The task is to find a biaxial strain in the (0001) plane for Al2SbAs (R3m). At that biaxial strain in the (0001) plane, the volume per atom should be 26.3 Å³, within 0.1 Å³. Calculations with PET-OMat-S in UPET answer this. The settings at which a calculation may be performed are restricted to -1.5, -0.75, 0, +0.75 and +1.5 %.

The first result is 26.8 Å³. It comes from the run at 0 %. So far the result was too high. It is known that stretching a crystal usually gives it more volume. That pointed to -1.5 % as the next setting. The run gave 26.2 Å³. The value is close enough to the target. No further runs are needed.